### Al3InP4 (R3m): finding the biaxial strain in the (10-10) plane that gives the wanted volume per atom

The task: find the biaxial strain in the (10-10) plane at which Al3InP4 (R3m) has a volume per atom of 23.144 Å³, within 0.030 Å³. We use GFN1-xTB in tblite 0.8.0 for each run. The calculations can be done at -0.75, 0, +0.75 and +1.5 %. No other settings are available.

The first try is at 0 %, and it gives 22.714 Å³. With the value too low, we look to what we know: stretching a crystal usually gives it more volume. This points to +1.5 %, which gives 23.132 Å³. Good, that is within the tolerance. No more runs are needed.